For AlB7P8 (P-6m2), the pressure is varied until the mean nearest-neighbour distance comes within 0.001 Å of 1.868 Å. All runs use PET-MAD-S 1.6+D3(BJ) in UPET. The settings that can be computed are 0, 1.5, 3, 4.5 and 6 GPa.

The first calculation is done at 1.5 GPa. It gives 1.873 Å. A value that is too high calls for a change of setting. It is known that pressure usually brings the atoms closer together. This points to 3 GPa. With 3 GPa, the value is 1.868 Å. This is within the tolerance of the target. The search ends.